Using HSE03 in the unnamed plane-wave code, the shear strain between [11-20] and [1-100] was adjusted from run to run to bring the band gap of Al2GaB3N6 (P3m1) to 4.49 eV, within 0.01 eV. Before these calculations, all geometries had been optimised using r2SCAN. The available settings are limited to 0, +1.5, +3 and +4.5 %.

A first calculation at 0 % returns 4.69 eV. The first run used a setting at one end of the available range, and its value was too high. Only settings on one side therefore remain, and the next is +3 %, which gives 4.56 eV. From a linear estimate the target should lie at roughly +4.6 %. The run is made at +4.5 %, the closest available setting, and returns 4.48 eV. This meets the target within the tolerance, and the search finished after three runs.